Using PBEsol in GPAW, we calculate the band gap of 16 crystals that contain lutetium one by one until a value of 4.283 eV, within 0.200 eV, is found. These calculations start from structures relaxed with PBE, not with the method used for the properties themselves.

The known values of the mean atomic mass for all candidates are collected in the table below.

<table>
<tr><th>candidate</th><th>mean atomic mass (u)</th></tr>
<tr><td>LaLuO3 (cubic perovskite)</td><td>72.4</td></tr>
<tr><td>LuB3O6 (C2)</td><td>30.3</td></tr>
<tr><td>LuY2ScO6 (R3)</td><td>49.4</td></tr>
<tr><td>LaLuO3 (P-3m1)</td><td>72.4</td></tr>
<tr><td>RbLuO2 (R-3m)</td><td>73.1</td></tr>
<tr><td>LuGa2Pd (Cmmm)</td><td>105.2</td></tr>
<tr><td>LuYO3 (R32)</td><td>62.4</td></tr>
<tr><td>LuBO3 (R-3c)</td><td>46.8</td></tr>
<tr><td>La5LuO9 (P3m1)</td><td>67.6</td></tr>
<tr><td>LuYIn2O6 (I-42m)</td><td>59.0</td></tr>
<tr><td>Lu2GaInO6 (P-6m2)</td><td>63.0</td></tr>
<tr><td>LaLu2ScO6 (P3m1)</td><td>63.0</td></tr>
<tr><td>LuTlO2 (R-3m)</td><td>102.8</td></tr>
<tr><td>LuCrO3 (R-3c)</td><td>55.0</td></tr>
<tr><td>LuYTa2O8 (P2)</td><td>62.8</td></tr>
<tr><td>LuYAl2O6 (R3)</td><td>41.4</td></tr>
</table>

Earlier results for crystals that contain lutetium show that those with a higher mean atomic mass mostly have a smaller band gap. We use this to guide the choice among the candidates.

For LuB3O6, the first candidate, the calculation yields 5.045 eV. This is too high, so the next candidate should have a higher mean atomic mass. We take LuBO3, with a mean atomic mass of 46.8 u, and obtain 4.908 eV. Since the value is too high, we choose LuCrO3, which has a higher mean atomic mass of 55.0 u. The calculation yields 1.476 eV. A straight line through the last two results puts the target at a mean atomic mass of about 48.3 u. Of the candidates left, LuY2ScO6 comes nearest, at 49.4 u, and it gives 4.385 eV. LuY2ScO6 meets the target with 4.385 eV, after four runs.